# Dependence of the density of B2AsP (P3m1) on biaxial strain in the (0001) plane

Question: at which biaxial strain in the (0001) plane does the density of B2AsP (P3m1) reach 4.36 g/cm³, within 0.02 g/cm³? The answer is obtained from PBEsol calculations in CP2K. Calculations are available only at -2.4, -1.2, 0, +1.2 and +2.4 %.

Starting at 0 %, the value obtained is 4.17 g/cm³. The result is too low. The next setting, −1.2 %, was taken on the side indicated by the fact that stretching a crystal usually lowers its density. It gave 4.27 g/cm³.

The straight line through the previous two results meets the target at roughly −2.3 %, so the next run is at −2.4 %, the closest setting available. It gives 4.36 g/cm³. This is within the tolerance of the target, and the search ends.